The target is a minimum direct gap of 6.1 eV, with a tolerance of 0.2 eV. There are 13 crystals that contain nitrogen to choose from. We calculate them one at a time, with G0W0@PBE in VASP 6.6.1. Before these calculations, the structures were relaxed. The method used for that step was PBEsol.

The table below lists the mean atomic mass of every candidate. These values are already known.

\begin{tabular}{lr}
\hline
candidate & mean atomic mass (u) \\
\hline
AlGa2N3 (Immm) & 35 \\
AgNO3 (R-3c) & 34 \\
AlBN2 (Cm) & 16 \\
Y2AlN3 (P-3m1) & 41 \\
AlB3N4 (P3m1) & 14 \\
ScN (zinc blende) & 29 \\
NaLiAsPN4 (I-4) & 24 \\
Y2ScAlN4 (P-42m) & 38 \\
YScAl2N4 (Pmm2) & 30 \\
ZnSiN2 (R-3m) & 30 \\
AgNO3 (R3m) & 34 \\
YSc2InN4 (I4/mmm) & 44 \\
GaInBN3 (Cm) & 40 \\
\hline
\end{tabular}

Earlier work on crystals that contain nitrogen gives us a hint. If the mean atomic mass is higher, the minimum direct gap is mostly smaller. We follow this hint when choosing.

We start with AlGa2N3. The calculation gives 2.6 eV. This falls short of the target. Next we look for a lower mean atomic mass. We take AlBN2, whose mean atomic mass is 16 u. It yields 6.0 eV. That is a match. The crystal meets the target of 6.1 eV, and the search ends after two runs.